Locating a target mean nearest-neighbour distance for SiGe5Sn2 (P3m1) by scanning the strain along [0001] under uniaxial stress

The target is a mean nearest-neighbour distance of 2.4687 Å (within 0.0009 Å) for SiGe5Sn2 (P3m1). Calculations with LDA in GPAW locate the required strain along [0001] under uniaxial stress. We considered exclusively the values 0, +0.75, +1.5 and +2.25 %.

Starting from +2.25 %, the result is 2.4860 Å. Physical reasoning sets the next step: stretching a crystal usually moves its atoms apart. As the value is too high, the search continues at +1.5 % and obtains 2.4802 Å.

Next comes 0 %, the setting closest to the linear estimate of about +0.01 %. It gives 2.4684 Å. This value is within the tolerance, and the search stops here after three runs.

The table below collects every run reported here, ordered as carried out.

| strain (%) | mean nearest-neighbour distance (Å) |
|---|---|
| 2.25 | 2.4860 |
| 1.5 | 2.4802 |
| 0 | 2.4684 |